### Which of the films that contain indium has the surface energy we are after?

We have 12 films that contain indium and want the one with a surface energy of 0.503 J/m², allowing 0.010 J/m². The surface energy is calculated with PBE in GPAW for one candidate at a time. From earlier calculations we already know the mean nearest-neighbour distance of every candidate. Here they are:

```
candidate	crystal structure	film	mean nearest-neighbour distance (Å)
Al2InSb3(11-20)	P3m1	6.7 Å	2.7114
InAgSe2(110)	I-42d	8.8 Å	2.5879
In8CuAu(010)	C222	18.3 Å	2.7922
YInP2(11-20)	R-3m	4.0 Å	2.5836
InP(10-10)	wurtzite	7.3 Å	2.5191
In2SbP(11-20)	R-3m	4.0 Å	2.6353
GaInAs2(100)	C2	21.1 Å	2.5369
GaInBi2(001)	P4_2/nmc	9.9 Å	3.0158
AlIn2AsP2(11-20)	P3m1	6.2 Å	2.4767
Al2In(10-10)	CdI2 type	13.3 Å	2.8593
Ga3InAs4(010)	Cm	10.4 Å	2.5013
LiInTe2(110)	I-42d	13.8 Å	2.7616
```

For films that contain indium, a larger mean nearest-neighbour distance mostly goes with a lower surface energy, according to earlier results. This helps us decide which candidate to try. Our first run is for GaInAs2(100), which gives 0.489 J/m². Too low. Next is InP(10-10), whose mean nearest-neighbour distance is smaller, at 2.5191 Å. Its result is 0.500 J/m². We are within the tolerance now, so the search stops here with this crystal after two runs.